BeO (P4_2/mnm): setting the mean nearest-neighbour distance by changing the biaxial strain in the (001) plane

At which biaxial strain in the (001) plane does the mean nearest-neighbour distance of BeO (P4_2/mnm) reach 1.6278 Å, within 0.0009 Å? Calculations with PET-OMat-S in UPET answer this. Only the values -2, -1, 0, +1 and +2 % can be sampled in the calculations.

We start at 0 %. The result is 1.6315 Å.

The last value was too high. It is known that stretching a crystal usually moves its atoms apart. This points to -1 % as the next setting. The run gave 1.6274 Å.

The result is within the tolerance, so the search stops. In total we made two runs.

The runs, interpolated, place an exact 1.6278 Å at about -0.90 %.